At which pressure does the band gap of ScGaO3 (R3c) reach 4.073 eV, within 0.030 eV? This is answered by calculations with PBE in Quantum ESPRESSO. Within this protocol, a run can be made at each of 0, 2.5, 5, 7.5 and 10 GPa, and at no setting outside this list.

Starting at 10 GPa, the result is 4.187 eV. The value obtained at the extreme setting used first is too high. This leaves only the settings on one side to be examined, beginning with 5 GPa, for which the calculation gives 3.924 eV. Assuming a straight-line dependence through the last two runs, the target would be met at about 7.8 GPa. At 7.5 GPa, the nearest available setting, the result is 4.058 eV. The result lies close enough to the target of 4.073 eV, and the search stops after three runs.